A target Debye temperature among crystals that contain yttrium

The question is which of 11 crystals that contain yttrium has a Debye temperature of 491.95 K, within 20.00 K. The Debye temperature is calculated with PET-OMat-S in UPET, one candidate at a time. The following values of the volume per atom were calculated earlier. There is one per candidate.

| candidate | volume per atom (Å³) |
|---|---|
| YSc2N3 (P-3m1) | 12.58 |
| Y6ScGaN8 (C2/m) | 13.76 |
| YAlIn2N4 (C2/m) | 12.39 |
| LuYZn17 (R3m) | 15.99 |
| YGaAu (P6_3/mmc) | 21.11 |
| Y4MgScRh2 (R-3m) | 23.27 |
| Y3Al5N8 (Cm) | 13.25 |
| Y2Sc3In3N8 (Pm) | 12.93 |
| Y2Sc3In3N8 (Pmm2) | 12.92 |
| Ho3YN4 (Pm-3m) | 14.55 |
| YMgAuPb (F-43m) | 23.66 |

Earlier results for crystals that contain yttrium show a trend. Those with a larger volume per atom mostly have a lower Debye temperature. This trend guides the choice of candidates.

1. The first candidate is YAlIn2N4. Its Debye temperature comes out as 516.30 K.
2. The result is above the target. The next candidate should have a larger volume per atom. That is Y2Sc3In3N8 (Pm), at 12.93 Å³, which gives 577.66 K.
3. This goes against the rule of thumb. Y2Sc3In3N8 (Pm) moved the result away from the target. Factors other than the volume per atom play a part. To bring the value down, the next candidate is Ho3YN4, with a larger volume per atom of 14.55 Å³. It gives 495.47 K.

This crystal is the one that was searched for.